We want to find the biaxial strain in the (001) plane at which the in-plane stress of Co2Pt3Si10 (I4/mmm) reaches -1.4 GPa, within 0.3 GPa. We answer this with calculations using SevenNet-l3i5 in SevenNet. Only the following settings are possible for the runs: -2.4, -1.2, +1.2 and +2.4 %.

The first run is at -2.4 %. It gives -2.8 GPa. The result was too low, so the setting had to change. From physics, more stretching needs more tensile stress. This points to +1.2 %, which gave 1.2 GPa. Fitting a straight line to the last two runs, we expect the target at about -1.1 %. We run at -1.2 %, as close as we can get. The result is -1.4 GPa. This is within the tolerance of the target, so the search ends.